Finding a crystal with a wanted band gap among crystals that contain oxygen

Among 12 crystals that contain oxygen, which has a band gap of 2.85 eV? We accept a deviation of 0.10 eV. The band gap comes from LDA calculations in VASP, one candidate at a time. The table below shows the formation energy of each candidate, as found in earlier calculations.

| candidate | formation energy (eV/atom) |
|---|---|
| RbZnCO3F (P-6m2) | -1.893 |
| TiMn2AuO4 (Pmmm) | -1.494 |
| SrTaSeO2 (P4/mmm) | -2.380 |
| Rb2TaNbO6 (P4/mmm) | -2.939 |
| BaSrZrHfO6 (F-43m) | -3.727 |
| Ca2ScTaO6 (P4/mmm) | -3.447 |
| SiPbO4 (Pmn2_1) | -1.966 |
| Hf2GeSnO8 (Pm) | -2.896 |
| ZrTiO4 (Pc) | -3.665 |
| BaLaZr2O6 (Fm-3m) | -3.583 |
| Ru3PbO8 (Cmmm) | -1.361 |
| Sr2MnMoO6 (P4/mmm) | -2.804 |

A guide for crystals that contain oxygen: when the formation energy is higher, the band gap is mostly smaller. Earlier results show this. We start with Ru3PbO8, which gives 0.00 eV. That is too low. So we take a crystal with a lower formation energy: Ca2ScTaO6, at -3.447 eV/atom. It gives 1.87 eV. The value is too low. Next comes BaSrZrHfO6, whose formation energy is lower, at -3.727 eV/atom. It gives 3.36 eV. Assuming a straight line through the last two results, the target lies at a formation energy of about -3.631 eV/atom. We pick ZrTiO4, whose formation energy of -3.665 eV/atom is closest, and get 2.92 eV. The target was 2.85 eV, and this crystal meets it. We stop after four runs.